Calculations with rev-vdW-DF2 in VASP 6.6.1, one candidate at a time, are used to find which of 14 crystals that contain molybdenum has a formation energy of -2.1486 eV/atom, allowing 0.0800 eV/atom. Previous calculations supply the starting point here, namely the mean nearest-neighbour distance of each candidate:

| candidate | structure | mean nearest-neighbour distance (Å) |
|---|---|---|
| ReMo3S8 | P-6m2 | 2.4088 |
| TiMoTe4 | C2/m | 2.7445 |
| Mo2TeS3 | P3m1 | 2.4703 |
| WMoO6 | P2_1/m | 1.7877 |
| WMoO6 | P4/n | 1.8236 |
| HfMoTe2S2 | P-6m2 | 2.6898 |
| ReMoSe4 | P-6m2 | 2.5369 |
| Mo4Te5SeS2 | P3m1 | 2.6018 |
| Re2Mo2Se7S | Cm | 2.4945 |
| WMoSe6 | Amm2 | 2.4024 |
| Pt3MoTe3Se4S | Pm | 2.5545 |
| Ti2NiMo | P4/mmm | 2.6583 |
| WMoTe4 | C2/m | 2.7328 |
| V2WMoS8 | P-6m2 | 2.3811 |

Past results for crystals that contain molybdenum suggest that a larger mean nearest-neighbour distance mostly comes with a higher formation energy. The search leans on that tendency when picking candidates. The calculation begins with TiMoTe4 and returns -0.3842 eV/atom. The value lies above the target. A smaller mean nearest-neighbour distance is needed, and WMoO6 (P4/n), with 1.8236 Å, gives -2.1876 eV/atom. This is within the tolerance of the target value, so this crystal is the answer.